# Search for the pressure that gives Rb6BiAs (P4/mmm) a target density

At which pressure does Rb6BiAs (P4/mmm) have a density of 4.96 g/cm³? A deviation of up to 0.05 g/cm³ is accepted. The search uses PBE calculations run in VASP 6.6.1. The set of accessible settings is limited to 0, 1.5, 3, 4.5 and 6 GPa.

The first setting is 0 GPa. It yields 3.76 g/cm³. The last result was too low. It follows from physics that pressure raises the density. The search accordingly proceeds to 3 GPa. The run gives 4.55 g/cm³. A straight line through the last two runs reaches the target at about 4.6 GPa. The nearest available setting is 4.5 GPa. It gives 4.83 g/cm³. The target is still ahead in the same direction. The run at 6 GPa gives 5.07 g/cm³. The search ends without a match. The target, 4.96 g/cm³, falls between the results for 4.5 GPa and 6 GPa. These two settings are adjacent. Neither lies within the tolerance. The best result is 5.07 g/cm³, obtained with 6 GPa. Interpolating linearly gives about 5.3 GPa.